Goal: find the pressure at which the maximum zone-centre phonon frequency without LO shift of Al4GaAsP4 (R3m) reaches 498 cm⁻¹, within 2 cm⁻¹. Calculations with PBEsol in the unnamed plane-wave code answer this. We can run at 0, 2, 4, 6 and 8 GPa, nothing in between.

At 2 GPa the result is 477 cm⁻¹. That is too low, and one run does not show which way to go, so a second run is made at 4 GPa. It gives 487 cm⁻¹. Drawing a straight line through the last two results puts the target near 6.2 GPa. Next run at 6 GPa, the nearest available, gives 497 cm⁻¹. Close enough to 498 cm⁻¹, and the search stops here.

The runs, in the sequence they were carried out:

| pressure (GPa) | max. phonon at Γ, no LO shift (cm⁻¹) |
|---|---|
| 2 | 477 |
| 4 | 487 |
| 6 | 497 |